At which pressure does the lattice parameter a of Sr2NbWO6 (P4/m) reach 5.59 Å, within 0.01 Å? We answer this with LDA calculations in SIESTA 5.4.2. Keep in mind that runs exist for 0, 4, 8 and 12 GPa only.

The first run, at 4 GPa, gives 5.55 Å.

The current value is too low. We know that pressure usually shortens the lattice parameters. That points to 0 GPa as the next setting, and it gives 5.59 Å.

That is close enough to the target of 5.59 Å, and we stop after two runs.